# Pressure required for a target volume per atom in Cd4SeS3 (Cm)

The aim is to find the pressure at which Cd4SeS3 (Cm) has a volume per atom of 25.1 Å³, to within 0.1 Å³. Calculations were performed with PBE using GPAW. Calculations are available only at the following settings: 0, 2, 4 and 6 GPa.

The run at 0 GPa, the first of the series, gives 26.8 Å³. As pressure lowers the volume per atom, and the value obtained so far was too high, the search continued with 2 GPa. The result was 25.8 Å³. From the last two points, a linear estimate puts the target at roughly 3.4 GPa. The nearest setting is 4 GPa, where the result is 25.1 Å³. The target is reached at 4 GPa, where the result is 25.1 Å³, after three runs.